### Finding a crystal with a given formation energy among crystals of space group Pm that contain sulfur

This search runs through 9 crystals of space group Pm that contain sulfur, one calculation at a time, until one has a formation energy of -0.6608 eV/atom, within 0.0600 eV/atom. All calculations use PBE in VASP.

The mean atomic mass of every candidate is already known and is listed in the table below.

| candidate | mean atomic mass (u) |
|---|---|
| Al4Te2SeS | 59.27 |
| BaZn4Pb7S12 | 93.08 |
| Zr3TiS2O6 | 40.14 |
| Hf4Te3SO20 | 51.74 |
| TaNbSbPS2 | 81.78 |
| Ta3Nb3S4O4 | 72.41 |
| GaCuTeS | 73.23 |
| Ga4Te2SeS | 80.64 |
| In4Te2SeS | 103.19 |

Among crystals of space group Pm that contain sulfur, a higher mean atomic mass has mostly gone together with a higher formation energy in earlier results, and the search makes use of this.

We start with In4Te2SeS. Its formation energy is -0.3673 eV/atom.

This is too high, so the next candidate should have a lower mean atomic mass: BaZn4Pb7S12, with 93.08 u. It gives -0.7000 eV/atom.

That result lies within the tolerance, which makes this crystal the one being sought. The search ends after two runs.